For SnBi4Te7 (P-3m1), the mean nearest-neighbour distance is to reach 3.136 Å, within 0.002 Å. The biaxial strain in the (0001) plane needed for this is found with rev-vdW-DF2 calculations in VASP. Values can be obtained at 0, +1.2, +2.4 and +3.6 %, but not in between.

Starting at 0 %, the value is 3.125 Å.

The result so far is too low. Since stretching a crystal usually moves its atoms apart, the next setting is +1.2 %. It gives 3.137 Å.

This lies close enough to the target of 3.136 Å. The search stops after two runs.

Between the runs, an interpolation gives +1.10 % as the setting for exactly 3.136 Å.